Crystals that contain copper with a target formation energy: a computational search

The aim is to find, among 9 crystals that contain copper, a crystal whose formation energy equals −0.35 eV/atom to within 0.04 eV/atom. Candidates are evaluated successively by PBE calculations with VASP.

For every candidate, the mean atomic mass is available beforehand and is summarized in the table.

```
candidate,structure,mean atomic mass (u)
TaCuO3,R-3c,58.50
Ti3Ta3Cu2Ru4,P-3m1,101.49
MgCu2O4,I4_1/amd,30.77
InCuSe2,C2/m,84.08
AlCu2Pt,P2/m,87.29
GdCuSn,P6_3mc,113.17
MnCu7As4,Amm2,66.62
Al2CuAgS4,I-4,44.20
In2Cu2AgAu,P-6m2,110.26
```

As earlier results for crystals that contain copper show, candidates whose mean atomic mass is higher usually have a formation energy that is higher as well. The search is steered by this trend. The search starts with In2Cu2AgAu, which gives 0.07 eV/atom. The result being too high, the search proceeds to AlCu2Pt, whose mean atomic mass of 87.29 u is lower. It returns −0.42 eV/atom. With the result too low, Ti3Ta3Cu2Ru4 is selected for its higher mean atomic mass (101.49 u). Its calculated value is −0.36 eV/atom. Accordingly, this is the crystal in question, and the search ends here.